## Following the minimum optical phonon frequency of TiS2 (CdI2 type) as the biaxial strain in the (0001) plane changes, up to the target value

Using LDA in CP2K, we look for the biaxial strain in the (0001) plane that brings the minimum optical phonon frequency of TiS2 (CdI2 type) to 166.5 cm⁻¹, within 2.0 cm⁻¹. We're limited here, because the only settings available for a run are -1.2, 0, +1.2 and +2.4 %.

The first run is at +1.2 %, and it comes out at 184.4 cm⁻¹. That is too high, and from a single run we can't tell which way to move, so the second run goes at +2.4 %. It gives 167.7 cm⁻¹. That is close enough, and with two runs made the search is finished.